We determine the strain along [0001] under uniaxial stress at which Ti3Ta5C4 (P3m1) attains a volume per atom of 13.276 Å³ to within 0.006 Å³, using PET-MAD-S 1.6 in UPET 0.3.1. Runs can be carried out only at -1.5, -1, -0.5 and 0 %, with no intermediate settings.

A first calculation at 0 % returns 13.389 Å³. -0.5 % is chosen next because the value is too high and stretching a crystal usually gives it more volume. This run gives 13.350 Å³.

Linear estimation from the two latest runs gives about -1.45 %. The nearest available setting is -1.5 %, which returns 13.277 Å³. The result is close enough to the target of 13.276 Å³, so no further runs are needed.